## Which pressure gives KNbCu2Se4 (Ama2) the wanted band gap

Finding the pressure at which the band gap of KNbCu2Se4 (Ama2) is 1.261 eV, within 0.007 eV, took several PBE calculations in GPAW, which I describe below. Bear in mind that the calculations can be set up at 0, 1, 2 and 4 GPa and at no other settings.

I started at 0 GPa and got 1.395 eV.

Because the run at the end of the range already gave too high a value, the remaining candidates all lay on one side of it. Of those, 2 GPa was next, and it gave 1.323 eV.

Drawing a straight line through the last two results puts the target at roughly 3.7 GPa. The closest setting I could use was 4 GPa, and there the result was 1.259 eV.

Since this lies within the tolerance, the search was complete after three runs.

For reference, the table below lists every run from above in the order it was done.

| pressure (GPa) | band gap (eV) |
|---|---|
| 0 | 1.395 |
| 2 | 1.323 |
| 4 | 1.259 |